## Searching crystals of three elements for a given formation energy

The aim is a crystal with a formation energy of −0.513 eV/atom, within 0.080 eV/atom, chosen from 10 crystals of three elements. Candidates are calculated one by one with PBEsol in Quantum ESPRESSO 7.5.

The following table gives the mean atomic mass of the candidates, which is known beforehand.

| candidate | structure | mean atomic mass (u) |
|---|---|---|
| W3MoO12 | P4/mmm | 52 |
| Ca4PtO6 | R-3c | 41 |
| Ga2CdO4 | spinel | 45 |
| TiCu2Pt | Heusler | 93 |
| LiMg2Au | Heusler | 63 |
| Ta4WC5 | R-3m | 97 |
| Zr2GaSb | Amm2 | 93 |
| BeTeO4 | I-4 | 33 |
| Hg2SeS | P-4m2 | 128 |
| Co2PtGe | Heusler | 96 |

Earlier results tell me that, for crystals of three elements, the formation energy mostly follows the mean atomic mass. This guides which candidate I try next.

My first choice is W3MoO12, with a result of −2.102 eV/atom.

Since the value lies below the target, I choose a crystal with a higher mean atomic mass. This is Ta4WC5 (97 u), which gives −0.508 eV/atom.

This is near enough to −0.513 eV/atom, and I take this crystal as the one sought.